Target: a density of 9.267 g/cm³ (within 0.030 g/cm³) for Co4Ni2Rh (R3m). The biaxial strain in the (0001) plane is varied and each setting is calculated with PET-OMat-S in UPET. The answer is limited to the computed settings, which are -1.5, 0, +1.5 and +3 %.

First run: +3 %, giving 9.058 g/cm³.

The value so far is too low. Since stretching a crystal usually lowers its density, the next run uses 0 %, which gives 9.470 g/cm³.

The last two results, joined by a straight line, point to about +1.5 %. At +1.5 %, the nearest setting, the result is 9.252 g/cm³.

The result lies within the tolerance, and the search stops here.